# Targeting a given density within crystals of three elements

The question is which of 11 crystals of three elements has a density of 5.3 g/cm³, within 0.2 g/cm³. The density is calculated with CHGNet 0.3.0 in the chgnet package, one candidate at a time.

The mean atomic mass of each candidate is already known and listed below.

\begin{tabular}{lr}
\hline
candidate & mean atomic mass (u) \\
\hline
GdVO4 (I4\_1/amd) & 45 \\
LuFeO3 (P6\_3cm) & 56 \\
NiCu5O8 (R-3m) & 36 \\
MgMoF6 (R-3) & 29 \\
SrTiO3 (Amm2) & 37 \\
Nb2MoO8 (Cmm2) & 37 \\
TaNbN2 (C2/m) & 75 \\
HfTi3O8 (Immm) & 38 \\
TaVO4 (I-4m2) & 49 \\
ZrHfN2 (R-3m) & 74 \\
HfGeO3 (cubic perovskite) & 60 \\
\hline
\end{tabular}

For crystals of three elements, earlier results link a higher mean atomic mass with a higher density in most cases, which indicates where to look next. The first candidate is HfGeO3, with a density of 7.4 g/cm³. The value is too high, which points to a lower mean atomic mass. The next candidate, GdVO4 at 45 u, gives 5.3 g/cm³. This is the crystal sought, and the search ends.